Target: a volume per atom of 23.85 Å³ for TlAg3Se2 (C2/m), with a tolerance of 0.01 Å³. We vary the biaxial strain in the (001) plane and calculate each case with r2SCAN in VASP 6.6.1. The settings we can actually compute are -2.4, -1.6, -0.8 and 0 %, and no others.

The first run, at 0 %, gives 23.94 Å³. The value so far is too high. Since stretching a crystal usually gives it more volume, the next setting to try is -0.8 %, and it gives 23.85 Å³. The result matches 23.85 Å³ within the tolerance, which ends the search after two runs.